Uniaxial strain along z as a means of setting the volume per atom of AgInTe2 (chalcopyrite)

This study identifies, by calculation, the uniaxial strain along z required for the volume per atom of AgInTe2 (chalcopyrite) to equal 34.01 Å³ within 0.05 Å³. All runs use PBE as implemented in the unnamed code. Runs are available exclusively at -3, -2.25, -1.5 and 0 %, and no intermediate settings were examined.

At 0 %, the first run returns 35.06 Å³.

The result to date is too high. It is established that stretching a crystal usually gives it more volume, so the search continues with −2.25 %, for which a value of 34.27 Å³ is obtained.

The last two runs, joined by a straight line, indicate a setting of about −2.99 %. The nearest available choice is −3 %, returning 34.00 Å³.

Agreement with 34.01 Å³ is thus achieved within the tolerance, concluding the search after three runs.